## Determination of the biaxial strain in the (001) plane at which PbBr2 (rutile) attains a specified effective hole mass

The aim is an effective hole mass of 1.06 mₑ (tolerance 0.02 mₑ) for PbBr2 (rutile), to be reached by adjusting the biaxial strain in the (001) plane. All runs are carried out with VASP at the PBEsol level. Only the settings -1, -0.5, 0, +0.5 and +1 % can be used for runs.

A first calculation is made at +0.5 %, with the result 0.91 mₑ. As the result is too low and a single run does not indicate the direction, a second calculation is performed at +1 %, yielding 0.82 mₑ. On a straight line through the last two results the target lies near −0.33 %. This is approximated by −0.5 %, which gives 1.06 mₑ. The tolerance is met, and no further runs are needed. In all, three runs were made.